Which of these 16 crystals that contain copper has a mean nearest-neighbour distance of 2.244 Å, to within 0.030 Å? To find out, we calculate the mean nearest-neighbour distance for one candidate at a time, using LDA in CP2K 2026.2. The table below lists the mean atomic mass of each candidate, which is already known:

\begin{tabular}{lr}
\hline
candidate & mean atomic mass (u) \\
\hline
CuAsPCl (P3m1) & 51.2 \\
In3CuAg2Sn2 (Pm) & 107.6 \\
GaCu6Sb (Pmm2) & 71.6 \\
Al4Cu (Immm) & 34.3 \\
AlCuF4 (P-43m) & 27.8 \\
Cu3AsSe4 (P-43m) & 72.7 \\
AlGaCu2S4 (I-4) & 44.0 \\
MgZnCu2O4 (Pmmm) & 35.1 \\
GaCuSe2 (I-42d) & 72.8 \\
LaCuO2 (R-3m) & 58.6 \\
CuTe (NiAs type) & 95.6 \\
ZrCdCu2Te4 (Aem2) & 105.1 \\
InCuI4 (P2/m) & 114.3 \\
CuBiNCl (R3m) & 80.5 \\
ZrCu2P2 (P-3m1) & 56.1 \\
LaCu2Si2 (I4/mmm) & 64.4 \\
\hline
\end{tabular}

Let us use what is already known about crystals that contain copper. For these crystals, earlier results show that a higher mean atomic mass mostly comes with a larger mean nearest-neighbour distance, and this helps us decide which candidate to try. The first candidate is GaCu6Sb. Its mean nearest-neighbour distance comes out as 2.546 Å. Since the value exceeds the target, the next candidate should have a lower mean atomic mass. The calculation for AlGaCu2S4, whose mean atomic mass is 44.0 u, gives 2.254 Å. This lies close enough to 2.244 Å, so the search ends with this crystal after two runs.